The target is an electron affinity of 3.73 eV, with a tolerance of 0.03 eV, and the candidates are 10 films that contain arsenic. Their electron affinity is calculated individually with SCAN in VASP. The geometries on which these values rest were obtained by relaxation with PBE.

The following table lists the candidates together with their band gap, taken from earlier calculations.

<table>
<tr><th>candidate</th><th>crystal structure</th><th>film</th><th>band gap (eV)</th></tr>
<tr><td>GaInAsP(11-20)</td><td>R3m</td><td>4.1 Å</td><td>1.92</td></tr>
<tr><td>BeSnAs2(11-20)</td><td>R3m</td><td>4.0 Å</td><td>0.91</td></tr>
<tr><td>Al3Sb2As(11-20)</td><td>P3m1</td><td>4.3 Å</td><td>1.80</td></tr>
<tr><td>Al2BAs3(11-20)</td><td>P3m1</td><td>7.7 Å</td><td>1.10</td></tr>
<tr><td>AlGaInAs3(11-20)</td><td>P3m1</td><td>10.4 Å</td><td>1.11</td></tr>
<tr><td>AlInAs2(11-20)</td><td>R3m</td><td>8.4 Å</td><td>1.48</td></tr>
<tr><td>Al2Ga3As3P2(11-20)</td><td>R3m</td><td>8.0 Å</td><td>1.38</td></tr>
<tr><td>Ga2In3Sb2As3(11-20)</td><td>R3m</td><td>4.4 Å</td><td>1.41</td></tr>
<tr><td>AlGa2AsPN(010)</td><td>–</td><td>7 Å, As at the surface</td><td>2.04</td></tr>
<tr><td>Al2InAs3(11-20)</td><td>P3m1</td><td>8.3 Å</td><td>1.45</td></tr>
</table>

Earlier results for films that contain arsenic show that those with a larger band gap mostly have a smaller electron affinity. This guides the choice of the next candidate. The first candidate is Al2InAs3(11-20), whose electron affinity comes out as 4.00 eV. Since the value is too high, the search moves to a larger band gap and takes Al3Sb2As(11-20) (1.80 eV), which yields 3.72 eV. This crystal is therefore the one sought, and the search ends.